## Determination of the strain along [0001] under uniaxial stress at which CuPt (R-3m) attains a target mean nearest-neighbour distance

The aim was to find the strain along [0001] under uniaxial stress for which the mean nearest-neighbour distance of CuPt (R-3m) equals 2.638 Å to within 0.003 Å. To this end, PET-OMat-S calculations were run with UPET 0.3.1. Calculations can be performed only at the following settings: -2, -1, 0, +1 and +2 %.

At 0 %, a value of 2.666 Å was obtained in the first run.

So far the result is too high. It is known that stretching a crystal usually moves its atoms apart. Accordingly, -1 % is chosen as the next setting, and 2.650 Å is obtained.

The last two results, joined by a straight line, place the target at about -1.8 %. At -2 %, the nearest setting available, 2.636 Å was obtained.

This lies within the tolerance, and the search is ended.